Biaxial strain in the (0001) plane as a control on the minimum direct gap of AlGa2InO6 (R3)

The task: find the biaxial strain in the (0001) plane at which AlGa2InO6 (R3) has a minimum direct gap of 3.25 eV, within 0.01 eV. We calculate with rSCAN in GPAW 26.7.0. PBE supplies the relaxed structures on which these calculations rest. The answer has to come from a fixed set of settings, because runs are possible only at -1.5, -1, -0.5 and 0 %.

A first calculation at 0 % gives 3.13 eV. Our first choice is the setting at one end of the range, and the result is too low. Only one side is left to search. We continue with -1 %, which gives 3.25 eV. This result meets the target within the tolerance, and the search ends.